**Identifying, among zinc-doped crystals that contain oxygen, a crystal with a specified change in volume per atom**

The search covers 12 zinc-doped crystals that contain oxygen, of which one with a change in volume per atom of −1.620 %, to within 0.100 %, is required. Each candidate is calculated individually with r2SCAN+rVV10 in the unnamed plane-wave code. The distance to the site's neighbours of each candidate is known from earlier calculations and is listed below.

| candidate | crystal structure | defect | mean distance to neighbours (Å) |
|---|---|---|---|
| AlAgO2 | Pna2_1 | Zn-doped, cell of 32 atoms | 1.935 |
| HfSiO4 | I4_1/amd | Zn-doped, cell of 48 atoms | 1.817 |
| AlBO3 | R-3c | Zn-doped, cell of 40 atoms | 2.043 |
| SrTiO3 | cubic perovskite | Zn-doped, cell of 40 atoms | 2.002 |
| NbInO4 | P2/c | Zn-doped, cell of 24 atoms | 2.108 |
| In2Si2O7 | Fd-3m | Zn-doped, cell of 44 atoms | 1.915 |
| Ca2Ga2O5 | Ima2 | Zn-doped, cell of 36 atoms | 2.048 |
| MgGa2O4 | Imma | Zn-doped, cell of 56 atoms | 1.947 |
| ScAlGaInO6 | R3 | Zn-doped, cell of 40 atoms | 2.060 |
| AlGa3O6 | R3 | Zn-doped, cell of 40 atoms | 2.057 |
| Ba2In2O5 | Ima2 | Zn-doped, cell of 36 atoms | 2.165 |
| TaInO4 | P2/c | Zn-doped, cell of 24 atoms | 2.104 |

Previous results for zinc-doped crystals that contain oxygen indicate that the change in volume per atom is mostly smaller where the distance to the site's neighbours is larger. This relation informs the selection.

The search begins with Zn-doped MgGa2O4, whose change in volume per atom is calculated to be 0.512 %.

The result lies above the target. A candidate with a larger distance to the site's neighbours is therefore selected, namely Zn-doped NbInO4, at 2.108 Å, and its calculation yields −1.539 %.

This crystal is therefore the one sought, and the search ends.